Task: find the thickness of a film with (10-10) faces at which NiPdSi (P-62m) has a density of states near the Fermi level of 0.42 states/eV per atom (tolerance 0.01 states/eV per atom). Method: PBE, in the unnamed code. The admissible settings are 5.3, 10.7, 16 and 21.3 Å, and no others.

The first run is at 10.7 Å and gives 0.35 states/eV per atom.

The value is too low. One run does not give the direction, so a second run follows at 5.3 Å: 0.43 states/eV per atom.

This is within the tolerance, and the search ends.